At which share of Sb replaced by As does the density of GaSb (zinc blende) come to 5.26 g/cm³, within 0.01 g/cm³? This question is answered here with PET-OMat-S calculations in UPET 0.3.1. Only the settings 0, 25, 50, 75 and 100 % were available for the runs.

The first run, at 75 %, gives 5.12 g/cm³. Because the value is too low and the direction is not yet known, the next run was made at 50 %, and it gives 5.19 g/cm³. A linear estimate from the last two runs puts the target near 25 %, so I chose the nearest available setting, 25 %, where the result is 5.25 g/cm³. That is within the tolerance, so this run concluded the search.

All the runs discussed so far are summarised below in the sequence in which they were performed.

```
share replaced (%)	density (g/cm³)
75	5.12
50	5.19
25	5.25
```